AlGaNi6 (P4/mmm): adjusting biaxial strain in the (001) plane to reach a set density

The question was at which biaxial strain in the (001) plane the density of AlGaNi6 (P4/mmm) reaches 8.34 g/cm³, within 0.02 g/cm³. We answered it with PET-OMat-S calculations in UPET. Runs were only possible at -3, -1.5, 0, +1.5 and +3 %.

At +1.5 %, the first calculation gave 8.14 g/cm³. Because stretching a crystal usually lowers its density and the last result was too low, the next setting followed directly: 0 %. Its run gave 8.23 g/cm³. A straight line through the last two runs reached the target at about −1.8 %. The nearest available setting was −1.5 %, which gave 8.33 g/cm³. The value was within the tolerance, so we stopped after three runs.